Selection of a crystal by bulk modulus from crystals that contain copper

To find which of 12 crystals that contain copper reaches a bulk modulus of 78.5 GPa to within 8.0 GPa, candidates were calculated in turn using PBE as implemented in GPAW 26.7.0.

The formation energy of each candidate is known from earlier calculations and is listed in the following table.

```
candidate   structure  formation energy (eV/atom)
CuAuHgI4         P222                       −0.30
CoCu           P4/mmm                        0.18
CuRe           P4/mmm                        0.39
GaCuAsCl           Cc                       −0.31
CuAuSn2         P-3m1                       −0.12
AlCoCu2        P4/mmm                       −0.18
ZrCu2Au       Heusler                       −0.29
CuRh3      Cu3Au type                        0.10
NaCuI2         P4/mmm                       −0.62
CuIr           P4/mmm                        0.28
CuCl         wurtzite                       −0.42
CuGePF         P4/mmm                       −0.54
```

Earlier results for crystals that contain copper show that those with a higher formation energy mostly have a higher bulk modulus, and this trend guided the choice.

1. The first candidate is AlCoCu2, whose bulk modulus comes out as 157.7 GPa.
2. The value being too high, the search turns to CuGePF, which has a lower formation energy (−0.54 eV/atom). Its calculated value is 78.0 GPa.

Its result meets the target of 78.5 GPa within the tolerance, which identifies it as the crystal sought.